## Pressure as a means of setting the mean nearest-neighbour distance of AlIn2N3 (P-3m1)

The aim here is to find the pressure for which AlIn2N3 (P-3m1) has a mean nearest-neighbour distance of 2.221 Å, within 0.001 Å, using MACE-MPA-0 calculations in MACE. Runs are limited to 0, 2, 4 and 8 GPa, and no intermediate settings are available.

A first calculation is made at 0 GPa and gives 2.228 Å. Physically, pressure usually brings the atoms closer together. As the value so far is too high, the next run was made with 4 GPa, which yields 2.214 Å. Drawing a straight line through the two most recent points gives about 2.0 GPa for the target. The closest setting we can use is 2 GPa, and it yields 2.221 Å. With this, the target of 2.221 Å is met within the tolerance, and the search stops here.